Strain along [001] under uniaxial stress needed for the target density of SnBi2Te4 (I-4m2)

At which strain along [001] under uniaxial stress does the density of SnBi2Te4 (I-4m2) come to 6.82 g/cm³, within 0.01 g/cm³? We answer this with rev-vdW-DF2 calculations in CP2K 2026.2. At present, runs can be done only at -1, -0.5, 0, +0.5 and +1 %.

The first result, at 0 %, is 6.79 g/cm³.

So far the result is too low, and stretching a crystal usually lowers its density. The search therefore moves to −0.5 %, giving 6.82 g/cm³.

The target, 6.82 g/cm³, is met within tolerance. Search complete.